### Matching a required density of states near the Fermi level among crystals that contain titanium

Which of 13 crystals that contain titanium has a density of states near the Fermi level of 0.625 states/eV per atom, within 0.030 states/eV per atom? The density of states near the Fermi level is calculated with PBEsol in GPAW for one candidate at a time.

Previous calculations provide the volume per atom for all candidates.

```
candidate           volume per atom (Å³)
Hf4TiC5 (C2/m)                     11.87
TiPtSi2 (Pmmm)                     13.99
Ti2Zn (I4/mmm)                     15.67
Ti2Cu3 (P4/nmm)                    13.37
CsTiICl2 (P4/mmm)                  29.22
TiSb (NiAs type)                   21.21
Ti2SiGe3 (C2)                      15.09
TiAlPtRu (P4mm)                    14.28
TiAl4CoNi2 (Pmmm)                  12.76
TiCu2Mo (P4mm)                     13.67
Ti5C2N3 (C2/m)                      9.56
ZrTi5 (P-6m2)                      17.62
Ti2TaC2 (P6_3/mmc)                 12.49
```

Previous results for crystals that contain titanium show volume per atom and density of states near the Fermi level rising mostly together, those with a larger volume per atom having a higher density of states near the Fermi level. This guides the selection.

First, CsTiICl2 is calculated. Its density of states near the Fermi level comes out as 0.751 states/eV per atom. Too high a result calls for a smaller volume per atom. The choice falls on TiSb, whose volume per atom is 21.21 Å³, and it gives 0.900 states/eV per atom. Contrary to the rule of thumb, the result for TiSb moved away from the target. The volume per atom does not settle the matter, so further candidates follow. Since the value is too high, Ti2Zn is chosen next for its smaller volume per atom of 15.67 Å³. It yields 0.976 states/eV per atom. The result for Ti2Zn moved away from the target, against the rule of thumb, so the volume per atom is not all that counts. The search goes on. Since the value is too high, Ti5C2N3 is chosen next for its smaller volume per atom of 9.56 Å³. It yields 0.338 states/eV per atom. The last two results, joined by a straight line, point to a volume per atom of about 12.31 Å³. The next candidate is Ti2TaC2, whose volume per atom of 12.49 Å³ comes closest, and it gives 0.633 states/eV per atom. The value matches 0.625 states/eV per atom within the tolerance, so this is the crystal sought.